Adjustment of share of La replaced by Sc to reach a specified lattice parameter b for LaSiGe (I-4m2)

The share of La replaced by Sc at which the lattice parameter b of LaSiGe (I-4m2) reaches 5.4650 Å, within 0.0500 Å, is determined from PET-OMAD-S calculations performed with UPET 0.3.1. No settings other than 0, 25, 50, 75 and 100 % were available for the calculations.

The search is started at 25 %, where 5.7352 Å is obtained. Being too high, this value is followed by a second run at 75 %, which is needed to determine the direction of change and gives 5.3387 Å. From a straight line through the two most recent results, the target is expected at about 59 %. At 50 %, the nearest available setting, 5.6062 Å is obtained. No setting meets the tolerance. The neighbouring settings 50 % and 75 % give results either side of the target of 5.4650 Å, but neither lies close enough. The nearer is 75 %, with 5.3387 Å, and a straight line between the two results reaches 5.4650 Å at about 63 %.

The calculations described above are collected below, ordered as they were performed.

<table>
<tr><th>share replaced (%)</th><th>b (Å)</th></tr>
<tr><td>25</td><td>5.7352</td></tr>
<tr><td>75</td><td>5.3387</td></tr>
<tr><td>50</td><td>5.6062</td></tr>
</table>